We look for the biaxial strain in the (100) plane at which the density of states near the Fermi level of Th3Si2 (P4/mbm) equals 0.81 states/eV per atom, allowing a tolerance of 0.01 states/eV per atom. The answer comes from calculations with r2SCAN in the unnamed code. For this question, results exist at -2, -1, 0, +1 and +2 % only.

We begin at -1 %, where the calculation gives 0.77 states/eV per atom. The value falls short of the target, but from one run the direction cannot be known. A second run at 0 % gives 0.79 states/eV per atom. A straight line through the last two runs reaches the target at about +1.0 %. The nearest available setting is +1 %, which gives 0.82 states/eV per atom. This is within the tolerance, so the search ends here.